**A target electron affinity among single layers that contain sulfur**

Problem: which of 11 single layers that contain sulfur has an electron affinity of 5.54 eV, within 0.07 eV? The electron affinity is calculated with r2SCAN in VASP, one candidate at a time. The crystal structures had been relaxed with r2SCAN+D3(BJ) beforehand. For each candidate, the band gap is already available from previous calculations:

```
candidate   band gap (eV)
Ga2SeS              2.702
TiSn2S6             0.936
TiZnAs2S8           0.695
ZrS2                1.539
ZrSnS4              0.644
Bi2Te2S             1.218
HfSn2S6             1.407
ZrHf2Se2S4          1.241
Hf3SeS5             1.522
HfS3                1.476
WMoSe2S2            1.641
```

In earlier results for single layers that contain sulfur, the band gap and the electron affinity mostly move in opposite directions: a larger band gap, a smaller electron affinity. This trend guides the search among the candidates.

For HfS3, the first candidate, the calculated electron affinity is 4.74 eV. To raise the result, TiZnAs2S8 is taken next, with a smaller band gap of 0.695 eV. It gives 5.51 eV. The result is within the tolerance, so this is the crystal that was looked for.